**A screen of crystals of space group Pnnm for a chosen band gap**

Among 10 crystals of space group Pnnm, we look for a band gap of 0.35 eV within 0.02 eV. Candidates are run one after another with PBE in FLEUR. Geometries were relaxed with PBEsol before the runs reported here. For guidance, the known mean atomic mass of every candidate is listed here.

```
candidate  mean atomic mass (u)
NiAs2                     69.51
RuP2                      54.34
InTe                     121.21
RuTe2                    118.76
FeAs2                     68.56
WSb2                     142.45
CrSb2                     98.51
Ca3In2As4                 72.17
CdCl2                     61.10
PtGe2                    113.45
```

Among crystals of space group Pnnm, a higher mean atomic mass has mostly gone with a smaller band gap in earlier results, and the search uses this as a guide.

Starting from CdCl2, the calculated band gap is 2.76 eV.

Too high. Moving to a higher mean atomic mass, we try WSb2 (142.45 u) and get 0.00 eV.

With the result too low, we turn to RuTe2, which has a lower mean atomic mass (118.76 u). Result: 0.34 eV.

With this result, the crystal that was looked for is found after three runs.